Find the strain along [100] under uniaxial stress at which HfSiO4 (Ima2) has a volume per atom of 25.402 Å³, within 0.010 Å³. The runs use PBE in VASP. Only the settings -1, -0.5, 0, +0.5 and +1 % can be used for runs.

We begin at 0 % and obtain 25.453 Å³.

With the value too high and given that stretching a crystal usually gives it more volume, the search moves to −0.5 %. Result: 25.401 Å³. This is within the tolerance, and the search stops here, after two runs.